The mean nearest-neighbour distance of WS3 (ReO3 type) is to reach 2.3193 Å within 0.0010 Å. The biaxial strain in the (111) plane needed is found by calculations with rev-vdW-DF2 in CP2K. Calculations can be run at -2.4, -1.2, 0, +1.2 and +2.4 % and at no other settings.

Starting at 0 %, the result is 2.3330 Å. The value so far is too high. Since stretching a crystal usually moves its atoms apart, the next setting is -1.2 %, which gives 2.3260 Å. By a straight line through the last two runs, the target lies at about -2.3 %. Run at -2.4 %, the nearest available: 2.3196 Å. The search is complete after three runs, as this result lies within tolerance.